Exercise: at which share of Sb replaced by Si does the lattice parameter a of TaNb5Sb6 (Cm) reach 12.8662 Å, within 0.0040 Å? We answer this with PBE calculations in CP2K 2026.2. Consider only 0, 5.56, 8.33 and 16.67 %, since runs at any other setting are not possible here.

At 16.67 %, the calculation yields 12.8368 Å. At the outermost setting the value is too low. The remaining candidates all lie on one side, and the next is 5.56 %. This run gives 12.8825 Å. From the last two runs, a linear estimate gives 9.5 %. The run at the nearest setting, 8.33 %, yields 12.8689 Å. This meets the target of 12.8662 Å within the tolerance. The search ends after three runs.